**Search among crystals that contain cadmium for a target formation energy**

Calculations with PBEsol in VASP 6.6.1 are made for one candidate after another, to find which of 9 crystals that contain cadmium has a formation energy of -2.2866 eV/atom within 0.0500 eV/atom. For all candidates the mean atomic mass is known in advance, as listed here.

| candidate | structure | mean atomic mass (u) |
|---|---|---|
| Mg3CdO4 | Cm | 31.17 |
| Mg3Zn2CdTe6 | Cm | 90.14 |
| MgCd2TeSe2 | Cmc2_1 | 89.11 |
| Be3CdTe3Se | Pmm2 | 75.15 |
| Sc4ZnCdSe8 | C2 | 70.67 |
| ZnCd3Hg4Te8 | Cm | 139.11 |
| LiCdPdSn | F-43m | 86.12 |
| Mg2ZnCdSO3 | Pm | 38.31 |
| Mn2CdGeO6 | P-3m1 | 39.09 |

Previous calculations on crystals that contain cadmium show a tendency for the formation energy to be higher when the mean atomic mass is higher, and this informs the selection. Starting with ZnCd3Hg4Te8, the result is -0.2507 eV/atom. The result exceeds the target, so the search turns to a lower mean atomic mass. With Mn2CdGeO6, whose mean atomic mass is 39.09 u, the value is -1.4087 eV/atom. Since the result is too high, Mg3CdO4 is chosen next for its lower mean atomic mass of 31.17 u. The result is -2.2740 eV/atom. With the target at -2.2866 eV/atom, this result is close enough, and the search concludes with this crystal.